### Searching over the share of Ga replaced by In for a chosen formation energy of AlGa5Se6 (single layer)

At what share of Ga replaced by In does AlGa5Se6 (single layer) get a formation energy of -0.5566 eV/atom, within 0.0030 eV/atom? Calculations with PBE in VASP 6.6.1 answer that. As for the grid, it covers 0, 20, 60, 80 and 100 % and nothing in between, since no other settings could be run.

First try: 20 %, which gives -0.5998 eV/atom. Since the value is too low and a single point gives no direction, I tried 0 % next, which gives -0.6164 eV/atom. From a linear estimate through the last two runs, the target should be near 72 %. The closest available setting, 80 %, gives -0.5692 eV/atom. Still short of the target after a step the right way, so the run goes on to 100 %. It gives -0.5569 eV/atom. That matches -0.5566 eV/atom within tolerance, so the search is done.

Here are all the runs described above, in the order I made them:

| share replaced (%) | formation energy (eV/atom) |
|---|---|
| 20 | -0.5998 |
| 0 | -0.6164 |
| 80 | -0.5692 |
| 100 | -0.5569 |